# Determination of the biaxial strain in the (0001) plane at which ZnS (wurtzite) attains a target density

The aim was to find the biaxial strain in the (0001) plane for which the density of ZnS (wurtzite) equals 4.11 g/cm³ to within 0.01 g/cm³. To this end, PBEsol calculations were run with Quantum ESPRESSO. Calculations can be performed only at the following settings: 0, +1, +2 and +3 %.

The starting point was 0 %, for which 4.22 g/cm³ was found. A value that is too high has been obtained up to this point. Since stretching a crystal usually lowers its density, the setting +1 % is selected next, and the result is 4.16 g/cm³.

According to a straight line through the last two runs, the target lies at about +1.8 %. The closest setting available, +2 %, gave 4.11 g/cm³. This lies within the tolerance, and the search is ended.